At which biaxial strain in the (001) plane does PbS (rock salt) attain a mean nearest-neighbour distance of 2.995 Å within 0.001 Å? I address this question with MACE-MPA-0 in MACE 0.3.16. I could only run calculations at 0, +0.75, +1.5 and +2.25 %, so the answer is restricted to these settings.

I start at +0.75 % and obtain 3.002 Å.
This is too high, and a single run does not show which direction to take, so I run a second calculation at +2.25 %. It gives 2.987 Å.
From a linear estimate based on the last two runs, I expect the target near +1.45 %. I run the closest available setting, +1.5 %, and obtain 2.995 Å.
This matches the target of 2.995 Å within the tolerance, so I stopped the search after three runs.